**Finding among crystals that contain carbon a crystal with a given elastic constant C11**

To find which of 11 crystals that contain carbon reaches an elastic constant C11 of 445 GPa within 6 GPa, the candidates are calculated in turn with PET-MAD-S 1.6 in UPET.

The table below lists the volume per atom of each candidate, taken from earlier calculations.

```
candidate,volume per atom (Å³)
TiVC2 (P-4m2),12.280
Zr4HfCN4 (R3m),12.267
TaSi7C8 (R3m),10.806
Nb2V2CN3 (P3m1),9.871
Al2CS (R-3m),11.932
TaNbC2 (P321),12.217
Zr4CdGeC2 (P-6m2),17.463
MoSi3C4 (P3m1),10.943
Zr5C2N3 (R-3m),12.524
Hf2Ta3C5 (I4/mmm),11.612
TaMoC2 (R3m),13.369
```

Earlier results for crystals that contain carbon show that those with a larger volume per atom mostly have a lower elastic constant C11. The next candidate is chosen with this in mind.

For the first candidate, MoSi3C4, the calculation gives 396 GPa. To bring the value up, the next candidate should have a smaller volume per atom. The choice is Nb2V2CN3, at 9.871 Å³, which gives 521 GPa. The last two results, joined by a straight line, meet the target at a volume per atom of about 10.523 Å³. Of the remaining crystals, TaSi7C8 (10.806 Å³) is closest. It gives 442 GPa. With this result inside the tolerance, the crystal is identified, and the workflow stops after three runs.